Among 10 single layers, I want one whose electron affinity is 5.107 eV, within 0.070 eV. I run PBEsol+D3 in GPAW 26.7.0, one candidate after another. All structures had been relaxed with PBE+D3(BJ) first.

From previous calculations, the candidates have the following band gaps:

```
candidate  band gap (eV)
Bi2Se3               0.8
SnS2                 1.5
Ga3SeS2              2.2
SiS2                 3.2
LiAuI4               0.8
SnPbI4               2.1
CdHgBr4              2.3
Sb2Se3               0.8
MgZnCl4              4.7
Bi2TeSe2             1.1
```

Previous results for single layers link band gap and electron affinity. Those with a larger band gap mostly have a smaller electron affinity, and I choose on that basis.

I begin with MgZnCl4 and get an electron affinity of 3.348 eV. Below target. The next choice is SnS2, with a smaller band gap of 1.5 eV, giving 5.164 eV. That matches 5.107 eV, so the search ends here.